From a set of 9 crystals that contain carbon, a crystal with a maximum atomic spin moment of 2.42 μB (tolerance 0.05 μB) is sought. The calculations are carried out with r2SCAN in GPAW, for one candidate at a time. Previous calculations give the following values of the density of states near the Fermi level for the candidates.

| candidate | DOS within 0.2 eV of the Fermi level (states/eV per atom) |
|---|---|
| Fe3C (R-3c) | 0.5 |
| Co3PbC (Pm-3m) | 0.5 |
| ZnCo3C (Pm-3m) | 0.6 |
| HfCrC2 (R-3m) | 0.4 |
| Co3C (R-3c) | 0.7 |
| Nb2CrCN2 (P-3m1) | 0.3 |
| Nb2VCN2 (I4mm) | 0.4 |
| Mn4AsC2Cl (P-6m2) | 0.3 |
| Fe4AsC2Cl (P-6m2) | 0.5 |

The search is guided by earlier results for crystals that contain carbon: in these, a higher density of states near the Fermi level is mostly accompanied by a smaller maximum atomic spin moment.

For the first candidate, Co3C, the calculation yields 1.37 μB. This lies below the target. With its lower density of states near the Fermi level of 0.5 states/eV per atom, Fe3C is calculated next and gives 2.44 μB. The result is within the tolerance, and the search ends with this crystal.